Calculations with PBEsol in GPAW are used to find, among 11 crystals that contain potassium, one whose band gap is 5.09 eV within 0.10 eV. Candidates are taken one at a time. Before these calculations, the crystal structures were relaxed with PBE. Each candidate is listed below together with its mean atomic mass, which is already known.

```
candidate         structure  mean atomic mass (u)
KYHf2O6              P4/mmm                  58.1
KNiF3      cubic perovskite                  31.0
KNaTa2O6             P4/mmm                  52.0
Rb2K2SeS4              Cmm2                  50.7
K2Te           antifluorite                  68.6
KNaBi2O6                 R3                  57.6
RbKZn2F6              Fm-3m                  36.9
KCl                P6_3/mmc                  37.3
KNaGeAs2                 C2                  56.9
KLaZr2O6               Amm2                  45.6
K2NaScF6             P4/mmm                  26.0
```

Previous work on crystals that contain potassium shows that a higher mean atomic mass usually goes with a smaller band gap. Within crystals that contain potassium, this serves as a guide when choosing which candidate to calculate. Beginning with KNaTa2O6, the result is 2.10 eV. Since the result falls short of the target, K2NaScF6 is chosen next for its lower mean atomic mass of 26.0 u. Its value is 5.03 eV. This is the crystal sought, as its value is close enough to 5.09 eV.